## Finding the biaxial strain in the (0001) plane that gives Mg2CdAsP (P3m1) a chosen maximum zone-centre phonon frequency without LO shift

We want the biaxial strain in the (0001) plane that brings the maximum zone-centre phonon frequency without LO shift of Mg2CdAsP (P3m1) to 275 cm⁻¹. A deviation of up to 2 cm⁻¹ is accepted. The runs use PBE, in VASP 6.6.1. Runs are only possible at -1.2, 0, +1.2 and +2.4 %.

At 0 %, the starting point, the value is 288 cm⁻¹. That is too high. One run cannot show which way to go, so we try a second setting, at +2.4 %. It gives 261 cm⁻¹. Fit a straight line to the last two points. It meets the target at about +1.2 %. So the next run is at +1.2 %, the nearest setting, and gives 275 cm⁻¹. This is within the tolerance, so the search ends.